A wanted band gap sought among crystals of space group P1 that contain oxygen

The search concerns 9 crystals of space group P1 that contain oxygen, of which one with a band gap of 4.52 eV (within 0.10 eV) is wanted. Each band gap is calculated separately with PBE in VASP.

The candidates are listed below together with their mean nearest-neighbour distance, taken from earlier calculations.

```
candidate       mean nearest-neighbour distance (Å)
Li3TaTe4O12                                    1.91
Cs2NaLiSiO4                                    2.07
MgCr2P2O10                                     1.64
NaLi7B4O10                                     1.60
GaInP6O18                                      1.56
Ta6NbSbN8O8                                    1.95
TiSiSnO6                                       1.73
Bi6Sb2AsPCl2O8                                 2.35
Si2GePbN4O2                                    1.74
```

Among crystals of space group P1 that contain oxygen, a smaller band gap is mostly seen where the mean nearest-neighbour distance is larger, according to earlier results. This guides the selection.

For Cs2NaLiSiO4, taken first, the band gap is found to be 3.27 eV.

The result falls short of the target, and a candidate with a smaller mean nearest-neighbour distance is therefore chosen, namely Ta6NbSbN8O8 (1.95 Å). It yields 2.02 eV.

The value obtained for Ta6NbSbN8O8 does not follow the expected tendency and moves away from the target. The mean nearest-neighbour distance alone is thus not decisive, and the search proceeds. As the value is too low, GaInP6O18 is calculated next, its mean nearest-neighbour distance being smaller at 1.56 Å. The result is 4.55 eV.

The target of 4.52 eV is met by GaInP6O18, with 4.55 eV, after three runs.